For Mg2SiGeO6 (R3), the band gap should come to 4.65 eV, within 0.04 eV. Calculations with PBEsol in Quantum ESPRESSO determine the biaxial strain in the (0001) plane needed. Calculations are available only at the following settings: -2, -1, 0, +1 and +2 %.

We start at +1 % and obtain 4.43 eV.
The value is below the target, but the direction is not yet known, so we try +2 %. This gives 4.17 eV.
Drawing a straight line through the last two results puts the target near +0.2 %. At the nearest setting, 0 %, the result is 4.66 eV.
That falls within the tolerance, which ends the search. It took three runs in total.